### Looking among sheets that contain selenium for one with a given electron affinity

To find a crystal among 12 sheets that contain selenium with an electron affinity of 5.251 eV (within 0.070 eV), I calculated candidates one at a time using LDA in PySCF. All calculations start from structures already relaxed with r2SCAN+D3(BJ).

From earlier calculations, the band gap of each candidate is already known:

```
candidate            form  band gap (eV)
W2SeS3       single layer            1.8
Bi2TeSe2     single layer            1.0
WTeSe            2 layers            0.8
WMoSe3S          2 layers            1.1
ZrPtSn2Se8       2 layers            0.3
BiSb3Te3Se3  single layer            0.5
WMoSe4           2 layers            1.2
GaSe         single layer            1.9
WSeS             4 layers            0.9
AgSbP2Se6    single layer            1.3
BiSbSe3          2 layers            0.4
In2TeSe          2 layers            0.7
```

To pick the next candidate, it helps that earlier results for sheets that contain selenium show the electron affinity mostly falling as the band gap rises: a larger band gap tends to mean a smaller electron affinity.

First up is AgSbP2Se6, which gives 4.371 eV.

That is too low, so a crystal with a smaller band gap comes next: In2TeSe, whose band gap is 0.7 eV. It gives 4.936 eV.

The last two results, joined by a straight line, reach the target at a band gap of about 0.4 eV. So next is BiSbSe3, with 0.4 eV, giving 5.203 eV.

With 5.203 eV, BiSbSe3 is within range of 5.251 eV. In total it took three runs.